Our question is simple to state: what strain along [1-100] under uniaxial stress brings the minimum direct gap of AlP (wurtzite) to 2.156 eV, to within 0.020 eV? Calculations with PBE in VASP will tell us. Runs are available at 0, +1, +2 and +3 % and at no other settings.

A first calculation at 0 % yields 2.353 eV.

The value from the first run, made at the end of the range, is too high. The remaining settings all lie on one side, so +2 % comes next. It yields 2.142 eV.

This is within the tolerance of the target, so the search ends here after two runs.

Interpolated between the runs, the setting for exactly 2.156 eV is about +1.87 %.